Using PBEsol in VASP 6.6.1, we calculate the Grüneisen parameter of 16 crystals of three elements one at a time until we find one that reaches 1.68 within 0.05. Each candidate's bulk modulus is already available from earlier calculations, and the table below sets these values out.

```
candidate	structure	bulk modulus (GPa)
Ti2VC3	I4/mmm	285
Zr2AlB6	R-3m	229
Al3InP4	Pm	81
Al2CuPt	P-6m2	147
TiNb2C3	Immm	304
NbFeSb	half-Heusler	184
LiMgP	half-Heusler	56
YTaO4	P2/c	156
K7NaS4	P-43m	21
VRuSi	half-Heusler	199
TaW2Mo	Pmmm	286
BaZn2Si2	I4/mmm	71
ZnHgSe2	P-4m2	57
Sc4Cu3Ag	Im-3m	96
ZrTiC2	P4/mmm	243
Zr3NbC4	Pm-3m	257
```

For crystals of three elements, earlier results suggest that the bulk modulus and the Grüneisen parameter tend to rise together: a higher bulk modulus mostly comes with a larger Grüneisen parameter. This helps us choose among the candidates.

We start with NbFeSb, whose Grüneisen parameter comes out as 1.62.

As the last result is too low, we pick VRuSi, whose bulk modulus of 199 GPa is higher, and find 1.50.

Against the rule of thumb, the result for VRuSi moved away from the target, so the bulk modulus alone does not settle the matter. We proceed with the next step. To raise the result, a candidate with a higher bulk modulus is selected: ZrTiC2 (243 GPa), giving 1.71.

This crystal thus meets the target of 1.68 within the tolerance, and the search is complete after three runs.